## Searching crystals of space group Immm for a crystal with a chosen net spin moment per atom

The task is to pick out, among 10 crystals of space group Immm, one with a net spin moment per atom of 0.6 μB, within 0.1 μB. Each candidate is calculated in turn with PBE+U in VASP. The table below gathers the volume per atom of each candidate, taken from earlier calculations.

```json
[
  {"candidate": "Gd3Pd4Si4", "volume per atom (Å³)": 18.40},
  {"candidate": "MnCd2O3", "volume per atom (Å³)": 12.94},
  {"candidate": "LaEu2Zn4Pd4", "volume per atom (Å³)": 20.90},
  {"candidate": "GdNi10Si2", "volume per atom (Å³)": 12.08},
  {"candidate": "Ba2CrCu2O5", "volume per atom (Å³)": 14.51},
  {"candidate": "Gd6GaNi2", "volume per atom (Å³)": 25.57},
  {"candidate": "Ca3Fe2O5", "volume per atom (Å³)": 13.13},
  {"candidate": "EuIn6Ag6", "volume per atom (Å³)": 22.11},
  {"candidate": "Sr2Fe2CuO5", "volume per atom (Å³)": 13.35},
  {"candidate": "Fe2CoO3", "volume per atom (Å³)": 10.31}
]
```

Earlier results for crystals of space group Immm offer a useful guide: among them, a larger volume per atom mostly goes with a larger net spin moment per atom. That pattern shapes the choice of which candidate to try. The calculation begins with Gd6GaNi2 and returns 5.0 μB. Being too high, the result points towards a smaller volume per atom, so GdNi10Si2 is tried next. Its volume per atom is 12.08 Å³, and it yields 0.5 μB. The search ends with GdNi10Si2, which gives 0.5 μB, close enough to 0.6 μB, after two runs in all.